Candidate by candidate, HSE06 calculations in VASP 6.6.1 test 12 films that contain arsenic for an ionisation energy within 0.040 eV of 5.306 eV. The atomic positions and cell shapes are relaxed beforehand with PBEsol. Earlier calculations already give the band gap of each candidate, listed below.

| candidate | crystal structure | film | band gap (eV) |
|---|---|---|---|
| GaIn2As3(100) | Imm2 | 8.4 Å | 1.7 |
| Ga4InAs5(100) | I-4 | 9.1 Å | 1.3 |
| RhAsTe(001) | P2_13 | 6.2 Å | 0.8 |
| BaCdAsF(100) | P4/nmm | 10.9 Å | 1.5 |
| Al2SbAs(11-20) | R3m | 8.4 Å | 1.5 |
| Ga3SbAs2(100) | I-4m2 | 6.2 Å | 0.3 |
| In4AsP3(11-20) | – | 10 Å, As at the surface | 1.6 |
| In2AsP(11-20) | R3m | 4.2 Å | 2.3 |
| ZnSnAs2(110) | I-42d | 8.3 Å | 1.0 |
| Ga3Sb2As(100) | Imm2 | 8.4 Å | 1.4 |
| CaCd2As2(11-20) | P-3m1 | 6.6 Å | 0.8 |
| Al5As3P2(100) | I-4m2 | 7.9 Å | 1.8 |

Earlier data on films that contain arsenic suggest that the band gap and the ionisation energy rise together: a larger band gap mostly comes with a higher ionisation energy. The choice of candidates follows this.

The first candidate is Al5As3P2(100), and its ionisation energy comes out at 5.964 eV.

Since the value lies above the target, we choose ZnSnAs2(110) for its smaller band gap, 1.0 eV. Its result is 5.231 eV.

A straight line through the last two results puts the target at a band gap of about 1.1 eV. Of the remaining candidates, Ga4InAs5(100) comes nearest with 1.3 eV, and it gives 5.282 eV.

The result meets the target of 5.306 eV, so this crystal is the answer.